**Picking a crystal by its formation energy from crystals that contain magnesium**

The goal is a formation energy of −0.837 eV/atom, to within 0.100 eV/atom, among 9 crystals that contain magnesium. Candidates are calculated one after another with r2SCAN in VASP.

The mean nearest-neighbour distance of each candidate is known from earlier calculations:

| candidate | structure | mean nearest-neighbour distance (Å) |
|---|---|---|
| MgCdTe2 | P3m1 | 2.812 |
| MgSc2O4 | R3m | 2.019 |
| MgCuO2 | R3m | 1.937 |
| Mg3Zn3Se4O2 | R32 | 2.266 |
| MgPbSe2 | P6_3mc | 2.665 |
| MgGeO3 | R-3 | 1.897 |
| La2MgTiO6 | R-3 | 2.056 |
| CaMgTe4 | P2_1/c | 2.869 |
| MgZnCl4 | Pc | 2.284 |

In earlier results for crystals that contain magnesium, mean nearest-neighbour distances and formation energies mostly rise together: a larger mean nearest-neighbour distance, a higher formation energy. The selection follows this trend.

Starting with MgZnCl4, the formation energy comes out at −1.704 eV/atom.

The result is below the target. We move to a larger mean nearest-neighbour distance and take MgPbSe2 (2.665 Å), which gives −0.925 eV/atom.

This crystal is the one sought, and the search ends here.